At which biaxial strain in its plane does the effective hole mass of Ge2TeSe (single layer) reach 0.122 mₑ, within 0.010 mₑ? We answer this with LDA calculations in CP2K 2026.2. The available settings are 0, +1.5, +3 and +6 %. No other settings can be run.

First run: 0 %, giving 0.082 mₑ.
After a first run at the end of the range that came out too low, only one direction is left. +3 % gives 0.172 mₑ.
The linear estimate is about +1.3 %. We use +1.5 %, the nearest setting, and obtain 0.117 mₑ.
This is within the tolerance, so the search ends.